A minimum direct gap to order: choosing from crystals that contain phosphorus

Using r2SCAN in the unnamed code, I searched 13 crystals that contain phosphorus for a minimum direct gap of 0.38 eV, within 0.08 eV, one calculation at a time.

For each candidate, the volume per atom is known from earlier calculations. Here are the values.

```
candidate           volume per atom (Å³)
GaIn4As2P3 (I-4m2)                 25.67
GePN3 (Amm2)                       11.76
Al3InAsP3 (Pmm2)                   22.32
ScPO4 (I4_1/amd)                   10.49
Ga3As2P (Cmc2_1)                   21.86
Al6GaP7 (Cm)                       20.52
Al4SbAs2P (R3m)                    23.80
MgZn2P2 (P-3m1)                    17.27
In3As2P (P3m1)                     27.56
B4SbAsP2 (Cm)                      13.69
In4SbAsP2 (I-42m)                  28.61
Ga4AsP3 (Amm2)                     20.85
BiPS4 (Cmcm)                       26.28
```

For crystals that contain phosphorus, earlier results show a clear tendency: a larger volume per atom mostly comes with a smaller minimum direct gap. I let this guide the choice. The search opens with Ga4AsP3, whose minimum direct gap turns out to be 1.71 eV. Since the value is too high, I chose In3As2P, with a volume per atom of 27.56 Å³, which is larger. The result is 0.33 eV. So this is the crystal the search was meant to find.